**Search among films that contain hafnium for a target electron affinity**

This search looks among 12 films that contain hafnium for an electron affinity of 3.3 eV, within 0.1 eV, calculating one candidate at a time with HSE06@PBE in GPAW 26.7.0. All calculations start from structures relaxed with PBEsol. Values of the band gap from earlier calculations are collected below for all candidates.

```json
[
  {"candidate": "Hf3W2O10(001)", "crystal structure": "–", "film": "8 Å, W at the surface", "band gap (eV)": 1.351},
  {"candidate": "CaHfO2F2(11-20)", "crystal structure": "R3m", "film": "5.5 Å", "band gap (eV)": 6.183},
  {"candidate": "Zr2Hf3O10(001)", "crystal structure": "–", "film": "8 Å, Zr at the surface", "band gap (eV)": 4.919},
  {"candidate": "Y2HfGeO7(010)", "crystal structure": "Cm", "film": "13.9 Å", "band gap (eV)": 5.315},
  {"candidate": "Hf5S2O8(100)", "crystal structure": "–", "film": "12 Å, S at the surface", "band gap (eV)": 2.665},
  {"candidate": "ZrHfSO3(010)", "crystal structure": "–", "film": "10 Å, S at the surface", "band gap (eV)": 3.699},
  {"candidate": "HfWN2O2(010)", "crystal structure": "Pc", "film": "15.1 Å", "band gap (eV)": 2.856},
  {"candidate": "HfSnO4(100)", "crystal structure": "Cmmm", "film": "10.2 Å", "band gap (eV)": 2.834},
  {"candidate": "Zr3Hf2O10(110)", "crystal structure": "–", "film": "7 Å, Hf at the surface", "band gap (eV)": 5.248},
  {"candidate": "Zr3Hf3Se4O8(001)", "crystal structure": "–", "film": "8 Å, Se at the surface", "band gap (eV)": 2.638},
  {"candidate": "Sr2ZrHfO6(100)", "crystal structure": "I4/m", "film": "8.6 Å", "band gap (eV)": 5.266},
  {"candidate": "HfO2(001)", "crystal structure": "–", "film": "8 Å, Hf at the surface", "band gap (eV)": 4.767}
]
```

The choice is guided by earlier results for films that contain hafnium: those with a larger band gap mostly have a smaller electron affinity. Starting with HfO2(001), the electron affinity comes out as 1.7 eV. HfSnO4(100) follows, as its band gap of 2.834 eV is smaller and the last result was too low. The result is 5.7 eV. The last two results, joined by a straight line, suggest a band gap near 3.994 eV. Next is ZrHfSO3(010) (3.699 eV), the closest remaining, with 4.0 eV. Across three runs, the search did not find the wanted crystal. Going by the results and the guiding rule, its band gap ought to be between 3.699 eV and 4.767 eV. None of the untried candidates is in that range. The closest result came from ZrHfSO3(010), at 4.0 eV.